This search looks for the pressure at which the elastic constant C12 of BeSO4 (I-4) comes to 13 GPa, within 3 GPa. Each run uses PBEsol in Quantum ESPRESSO. Only the values 0, 4, 8, 12 and 16 GPa can be sampled in the calculations.

A first run at 4 GPa yields −9 GPa. The value is too low. With one run, the direction is not yet known. A second run at 8 GPa gives 4 GPa. A straight line through the last two runs reaches the target at about 10.8 GPa. The nearest available setting is 12 GPa, which gives 18 GPa. No setting meets the target. The settings 8 GPa and 12 GPa are neighbours, and the target of 13 GPa lies between their results. Neither result is within the tolerance. The closest is 12 GPa, with 18 GPa. A straight line between the two results reaches the target at about 10.6 GPa.

The table below lists all runs in the order in which they were made.

| pressure (GPa) | C12 (GPa) |
|---|---|
| 4 | −9 |
| 8 | 4 |
| 12 | 18 |